The question for this entry: at which pressure does the minimum direct gap of SrTi2PbO6 (P4/mmm) reach 1.82 eV, within 0.01 eV? We answer it with r2SCAN calculations in VASP. Calculations can be done at 0, 5, 10 and 20 GPa, and at no other setting.

We start at 0 GPa and get 1.97 eV. The first run sat at one end of the available range and came out too high, so only settings on one side remain. The next run uses 5 GPa and gives 1.93 eV.

Fitting a straight line to the last two runs gives an estimate of about 18.7 GPa. We take 20 GPa, as close as we can get, and obtain 1.82 eV. That meets the target of 1.82 eV within the tolerance, so no further runs are needed.